Setting the biaxial strain in the (001) plane to get the target density for Sc3AlN4 (C2/m)

My goal was a density of 4.267 g/cm³ for Sc3AlN4 (C2/m), within 0.007 g/cm³, by adjusting the biaxial strain in the (001) plane. I did the calculations in UPET at the PET-OMat-S level. Runs are possible only at -2.4, -1.6, -0.8 and 0 %.

My first run, at 0 %, gave 4.178 g/cm³. The value so far was too low. Since stretching a crystal usually lowers its density, I knew which side to go to, and the next run at -1.6 % gave 4.270 g/cm³. This is close enough to 4.267 g/cm³, and the search ended with that run. Exactly 4.267 g/cm³ should be reached near -1.548 %, interpolating between the results.